Goal: a volume per atom of 9.16 Å³ (within 0.02 Å³) for Ti3MoCN3 (Amm2), reached by changing the biaxial strain in the (001) plane. Calculations were done with PBEsol in the unnamed code. Runs were only possible at -3, -2, -1 and 0 %.

Starting at 0 %, we obtained 9.56 Å³. Because stretching a crystal usually gives it more volume and the last result was too high, the next setting followed directly: -1 %. Its run gave 9.42 Å³.

Drawing a straight line through the last two results put the target near -2.9 %. The closest setting we could use was -3 %. It gave 9.17 Å³. This was close enough to 9.16 Å³, which ended the search after three runs.